Tuning the volume per atom of AlCoNiPt (Pmmm) through the strain along [001] under uniaxial stress

To find the strain along [001] under uniaxial stress that gives AlCoNiPt (Pmmm) a volume per atom of 12.681 Å³ (within 0.007 Å³), I ran UPET with PET-OMat-S at several settings. Keep in mind that the settings are limited to -2, -1, 0, +1 and +2 %.

The starting point was 0 %, which gave 12.646 Å³. The value so far is too low. We know that stretching a crystal usually gives it more volume. So I tried +1 % next. It gives 12.680 Å³. This lies within the tolerance of the target. The search took two runs.